A crystal with the wanted surface energy among films with (111) faces that contain palladium

Target: a surface energy of 1.412 J/m², within 0.040 J/m², among 9 films with (111) faces that contain palladium. Each candidate is calculated separately with MACE-MPA-0 in MACE 0.3.16. Earlier calculations give the mean nearest-neighbour distance of every candidate, listed below.

| candidate | crystal structure | film | mean nearest-neighbour distance (Å) |
|---|---|---|---|
| Fe3Pd(111) | Cu3Au type | 6.5 Å | 2.57 |
| Ni3Pd(111) | Cu3Au type | 8.4 Å | 2.51 |
| FePd3(111) | Cu3Au type | 8.8 Å | 2.69 |
| Ag3Pd(111) | Cu3Au type | 9.4 Å | 2.86 |
| PdTe2(111) | Pa-3 | 11.4 Å | 2.70 |
| PdPt3(111) | Cu3Au type | 9.1 Å | 2.79 |
| Pd(111) | fcc | 17.9 Å | 2.80 |
| PdRu3(111) | Cu3Au type | 4.4 Å | 2.59 |
| TiPd3(111) | Cu3Au type | 4.5 Å | 2.54 |

Guide for the choice: in earlier results for films with (111) faces that contain palladium, those with a larger mean nearest-neighbour distance mostly have a lower surface energy.

I started with PdRu3(111), which gives a surface energy of 1.910 J/m².

Too high. Going to a larger mean nearest-neighbour distance, I picked PdTe2(111) (2.70 Å), which gives 0.421 J/m².

That's too low, so next is a crystal with a smaller mean nearest-neighbour distance: FePd3(111), at 2.69 Å. It gives 1.407 J/m².

So this crystal is the one, and no further candidates need checking.